**Finding a crystal of the right mean nearest-neighbour distance among crystals of three elements**

The task is to find which of 14 crystals of three elements has a mean nearest-neighbour distance of 3.03 Å, within 0.06 Å. The mean nearest-neighbour distance is calculated for one candidate at a time, with rVV10 in the unnamed code. The table below gives the mean atomic mass of each candidate, which is already known.

```
candidate          mean atomic mass (u)
MgSiTe3 (R3m)                        87
W2TeSe3 (C2/m)                      122
Pb2SeS (Pmn2_1)                     131
WTeSe (P-3m1)                       130
ZrPt3S8 (P-3m1)                      78
SnTeS (P-6m2)                        93
Cr2Pb2Te5 (P-3m1)                   128
InB2N3 (Amm2)                        30
Al2CoAg (P4/mmm)                     55
ScB5N6 (P-6m2)                       15
Sr3PbO4 (I4mm)                       67
H12C20S (P-1)                         9
Cd4Se3S (P4/mmm)                     90
WMoS4 (P-3m1)                        68
```

To decide which candidate to try, we rely on earlier results for crystals of three elements, in which those with a higher mean atomic mass mostly also have a larger mean nearest-neighbour distance. The search starts with SnTeS, for which the result is 2.91 Å. The value is too low. A higher mean atomic mass should help, so we take W2TeSe3, whose mean atomic mass is 122 u, and obtain 2.61 Å. The result for W2TeSe3 moved away from the target, against the rule of thumb, so the mean atomic mass is not all that counts. The search continues nonetheless. Since the result is below the target, we turn to a crystal with a higher mean atomic mass, namely Pb2SeS (131 u). It gives 3.02 Å. This is the crystal we were looking for, so the search ends here after three runs.